The question here is at which biaxial strain in the (010) plane the Fermi velocity of TiVN2 (Pmm2) reaches 2.124 ×10⁵ m/s, within 0.010 ×10⁵ m/s. I answered it with r2SCAN calculations in VASP. Keep in mind that we can run it at -1, 0, +1 and +2 %, and at no other setting.

The first run, at −1 %, gave 2.268 ×10⁵ m/s. The first run was at one end of the available settings, and its result came out too high. That leaves only the settings on one side, so the next run used +1 %, which gives 2.122 ×10⁵ m/s. That meets the target within the tolerance, so there was no need to go further. In all, the search used two runs. Interpolating between the runs, exactly 2.124 ×10⁵ m/s would be reached at about +0.97 %.